**Setting the uniaxial stress of Sc2TaNbO8 (P2) through the strain along [100] under uniaxial stress**

The task is to find the strain along [100] under uniaxial stress at which Sc2TaNbO8 (P2) has a uniaxial stress of 4.0 GPa, within 0.4 GPa. I use MACE-MPA-0 calculations in MACE for it. I can run the calculations at -2.4, -1.2, +1.2 and +2.4 % and at no other settings.

The first run, at +1.2 %, gives 1.9 GPa. So far the value comes out too low. I choose +2.4 % next because more stretching needs more tensile stress, and it gives 3.8 GPa. It falls within the tolerance, which ends the search after two runs.